# On the choice of pressure that gives Zr3TiS8 (Amm2) a desired mean nearest-neighbour distance

The question here is at which pressure the mean nearest-neighbour distance of Zr3TiS8 (Amm2) reaches 2.5014 Å, within 0.0010 Å, and calculations with PBE in VASP are used to answer it. The calculations, however, can be carried out only at the settings 0, 1.5, 3 and 4.5 GPa, and the answer must therefore be sought among these values.

At 4.5 GPa, the starting point, the result is 2.4953 Å. It is known that pressure usually brings the atoms closer together. With the current value too low, this fixes the side on which the search must continue, and the run with 3 GPa returned 2.5020 Å. This meets the target 2.5014 Å within the tolerance, which concludes the search after two runs.